## A search over biaxial strain in the (001) plane for a chosen mean nearest-neighbour distance of Zn2TeSe (P-4m2)

For Zn2TeSe (P-4m2), the question was at which biaxial strain in the (001) plane its mean nearest-neighbour distance would equal 2.4848 Å, to within 0.0010 Å. Runs with r2SCAN+D4 in VASP were made to answer it. Runs were possible at -3.6, -2.4, -1.2 and 0 % and at no intermediate or further settings.

The first value obtained, at 0 %, was 2.5128 Å.

The value so far was too high. Since stretching a crystal usually moves its atoms apart, the next run used -2.4 %, which gave 2.4944 Å.

A linear estimate from the last two runs put the target at about -3.7 %, so the next run was made at the nearest available setting, -3.6 %. It gave 2.4849 Å.

The result lay within the tolerance of the target, so the search for 2.4848 Å was complete after three runs.